Using VASP 6.6.1 with PBE, we vary the biaxial strain in the (001) plane for Ni3IrSi2Ge2 (Pm) until its volume per atom comes to 13.986 Å³, within 0.020 Å³. The setting can take the values 0, +1, +2 and +3 %, and runs at intermediate settings are not possible.

The search begins at 0 %, which gives 13.626 Å³. The value so far is too low. Since stretching a crystal usually gives it more volume, the next run moves to +2 %. It gives 13.878 Å³.

From the last two runs, a linear estimate gives +2.9 %. At +3 %, the closest available setting, the result is 13.995 Å³. That meets the target of 13.986 Å³ within the tolerance. The search ends after three runs.